Here the question is which of 10 crystals that contain aluminium gives a minimum direct gap of 4.103 eV. A deviation of 0.100 eV is allowed. The minimum direct gap is calculated candidate by candidate, using HSE03 in the unnamed code. Before these calculations, the structures were relaxed. The method for that step was PBEsol.

The table below shows the known mean atomic mass of each candidate.

```
candidate,structure,mean atomic mass (u)
La2ScAlO6,P4/mmm,44.58
ScAl3O6,R3,22.19
Sc4AlN5,I4/m,27.68
AlFeO3,R32,26.16
Sc2AlN3,P-3m1,26.49
Al2CuAgS4,I-4,44.20
AlIn4As2P3,R3m,72.90
Sc3AlGaN5,Cm,30.16
Al2GaSb3,P3m1,81.49
NbAlO4,P-4m2,30.65
```

Earlier results cover crystals that contain aluminium. In them, the minimum direct gap is mostly smaller where the mean atomic mass is higher. This helps decide which candidate to try.

The first calculation is for Al2GaSb3. It gives a minimum direct gap of 1.100 eV. The value is too low. The next crystal, La2ScAlO6, has a lower mean atomic mass: 44.58 u. It gives 4.121 eV. The search ends here. This crystal is the one sought.